Screening films that contain oxygen by ionisation energy

We now seek, among 12 films that contain oxygen, a crystal with an ionisation energy of 9.4 eV, allowing 0.2 eV. The ionisation energy is obtained with HSE06@PBE in GPAW for one candidate after another. Before these calculations were made, the structures were relaxed with PBEsol, a different method. Previous calculations provide the band gap for all candidates. They are shown in the table that follows.

| candidate | crystal structure | film | band gap (eV) |
|---|---|---|---|
| SiO2(001) | P4_12_12 | 21.1 Å | 5.7 |
| SnSO(001) | P2_13 | 11.5 Å | 2.0 |
| NbNO(010) | P2_1/c | 5.0 Å | 2.0 |
| AlGaO3(100) | – | 12 Å, Al at the surface | 5.0 |
| SiGeO4(001) | P2_1/c | 7.0 Å | 4.8 |
| Mg4CdO5(10-10) | – | 14 Å, Cd at the surface | 2.9 |
| CaSeO4(001) | I4_1/a | 11.6 Å | 5.5 |
| Ta2ZnO6(001) | C2 | 5.8 Å | 5.5 |
| CdSnO3(001) | C2/m | 7.0 Å | 2.6 |
| Y3Al3S2O7(11-20) | – | 8 Å, S at the surface | 4.4 |
| Al2O3(10-11) | R-3c | 5.9 Å | 6.9 |
| RbAuO2(100) | Cmcm | 4.7 Å | 3.4 |

The choice is guided by what earlier results show for films that contain oxygen: a larger band gap usually comes with a higher ionisation energy.

First we calculate CdSnO3(001), which gives 8.8 eV. This is too low, so the next candidate should have a larger band gap: Mg4CdO5(10-10), with a band gap of 2.9 eV. It gives 6.6 eV. Contrary to the rule of thumb, Mg4CdO5(10-10) lies further from the target. Evidently the band gap is not the whole story, and we continue. Since the value is too low, the next candidate is CaSeO4(001), with a larger band gap of 5.5 eV. Its result is 9.0 eV. A linear estimate from the last two results places the target near a band gap of 5.9 eV. The closest candidate left is SiO2(001), with 5.7 eV. It yields 9.5 eV. This crystal is therefore the one we were looking for.